Using PET-OMat-S in UPET, I calculate the Debye temperature of 9 crystals that contain oxygen one at a time until one gives 518.3 K within 10.0 K. From earlier calculations, I already have the volume per atom for every candidate:

| candidate | volume per atom (Å³) |
|---|---|
| GeO2 (Pbcn) | 9.546 |
| BaHfAl2O6 (R3) | 11.533 |
| SrNi2O6 (P-31m) | 12.573 |
| NbRuMo2O10 (P4mm) | 13.970 |
| LaAlO3 (cubic perovskite) | 11.062 |
| ZrHfTaNbO8 (Cmm2) | 12.626 |
| SrEu3O4 (Pm-3m) | 16.720 |
| ScTiO3 (cubic perovskite) | 11.410 |
| ScRuBi2O6 (R3) | 13.420 |

In earlier results for crystals that contain oxygen, the Debye temperature mostly falls as the volume per atom rises, so a larger volume per atom points to a lower Debye temperature. I picked candidates on that basis.

ScRuBi2O6 comes first, and its Debye temperature is 327.6 K. Since the value is below the target, I choose GeO2, whose volume per atom is smaller at 9.546 Å³. Its result is 702.2 K. The last two results, joined by a straight line, suggest a volume per atom of about 11.448 Å³. I take ScTiO3 (11.410 Å³) as the nearest candidate left and get 541.9 K. A linear estimate from the last two results points to a volume per atom near 11.684 Å³. The closest remaining candidate is BaHfAl2O6, at 11.533 Å³, which gives 518.5 K. So this crystal is the one I was looking for, found after four runs.